Which of 14 crystals that contain gallium has a band gap of 0.564 eV, within 0.070 eV? The band gap is calculated with PBE+D3(BJ) in SIESTA 5.4.2, one candidate at a time. The table below lists the candidates together with their formation energy, as obtained in earlier calculations.

```
candidate	formation energy (eV/atom)
Al2GaSe2S (Cm)	-0.73
Ga2In4Se5S (Cm)	-0.55
Zn2Al3GaO8 (R-3m)	-2.49
GaInSeS (Pm)	-0.60
AlGa2As3 (R3)	-0.35
GaInSb2 (P3m1)	-0.05
Zn6AlGa2BN8 (P1)	-0.29
Ga2SbP (P-4m2)	-0.19
Ga2In2TeSe3 (P3m1)	-0.43
Ga4In4As3P5 (Cm)	-0.25
Ga2AsP (R3m)	-0.35
ZnGa2Se4 (Aem2)	-0.61
AlGa3P4 (P-43m)	-0.45
AlGa3In2P6 (P3m1)	-0.32
```

Among crystals that contain gallium, those with a higher formation energy have mostly been found to have a smaller band gap. The choice is guided accordingly.

A first calculation is made for Ga2SbP, giving 0.180 eV.

The value falls short of the target. Next, AlGa3P4 is chosen for its lower formation energy (-0.45 eV/atom), and 1.637 eV is obtained.

A straight line through the last two results puts the target at a formation energy of about -0.26 eV/atom. Of the remaining candidates, Ga4In4As3P5 comes nearest (-0.25 eV/atom) and gives 0.533 eV.

The search is ended here, since this crystal is the one sought. It was found after three runs.